# Band gap of SiGeO4 (P6_3) versus pressure: search for a target value

Target: a band gap of 7.22 eV for SiGeO4 (P6_3), within 0.02 eV. The pressure is varied, and each run is calculated with PBE0@PBE in GPAW. The calculations use structures relaxed with PBE. Runs can be made at 0, 3, 6, 9 and 12 GPa and at no other settings.

At 0 GPa, the first run yields 6.88 eV.

With the value of the first run too low at the extreme setting, the search can proceed in one direction only. It continues with 3 GPa, giving 7.01 eV.

A straight line through the last two runs reaches the target at about 7.8 GPa. The nearest available setting, 9 GPa, gives 7.18 eV.

The direction was right, the step too short. A run further on, at 12 GPa, gives 7.23 eV.

This lies within the tolerance, and the search is complete.

An interpolation between runs gives about 11.40 GPa for exactly 7.22 eV.